For ScAlN2 (P-3m1), the biaxial strain in the (0001) plane is varied until the maximum zone-centre phonon frequency without LO shift is 759.15 cm⁻¹ within 2.00 cm⁻¹. All runs use PBEsol in VASP. No settings other than -0.75, 0, +0.75 and +1.5 % are available for runs.

First run at 0 %: 747.79 cm⁻¹.

Too low. With one run the direction is unknown, so a second run is made at −0.75 %: 759.05 cm⁻¹. This meets the target within the tolerance. The search ends after two runs.